Worked exercise: finding the biaxial strain in the (001) plane that gives InAlSb2 (P-4m2) a chosen maximum zone-centre phonon frequency without LO shift

We want the biaxial strain in the (001) plane at which InAlSb2 (P-4m2) has a maximum zone-centre phonon frequency without LO shift of 315.25 cm⁻¹. A deviation of up to 0.60 cm⁻¹ is acceptable. The calculations use PBEsol in VASP 6.6.1. The allowed settings are -2.25, -1.5, -0.75 and 0 %, and no others.

Step 1: run at 0 %. The value is 307.63 cm⁻¹. A first result below the target at the outermost setting leaves only one direction open. The search therefore turns to -1.5 % and finds 315.27 cm⁻¹. The result at -1.5 %, 315.27 cm⁻¹, is close enough to 315.25 cm⁻¹. We stop after two runs.